The target is a formation energy of -0.9322 eV/atom, within 0.0400 eV/atom, among 12 crystals of space group P2_1. We evaluate the candidates singly with PBE in Quantum ESPRESSO.

Each candidate comes with a known mean atomic mass, listed below.

```
candidate,mean atomic mass (u)
YAlInN3,45
MnMoGe2,74
Pd2TeS3,73
CoIrSi2,77
AgBiP2Se6,85
Al2GaSbN2,46
CrCoGe2,64
Co2SbAsS2,63
YAlGaN3,38
YAlBN3,28
InSn2,117
TiGeAs2O,57
```

Among crystals of space group P2_1, a higher mean atomic mass mostly goes with a higher formation energy, according to earlier results. The search uses this to pick the next candidate.

1. For TiGeAs2O, the first candidate, we obtain a formation energy of -0.6953 eV/atom.
2. Too high. The next candidate, YAlInN3, has a lower mean atomic mass (45 u) and yields -0.9167 eV/atom.

The search therefore ends with this crystal after two runs.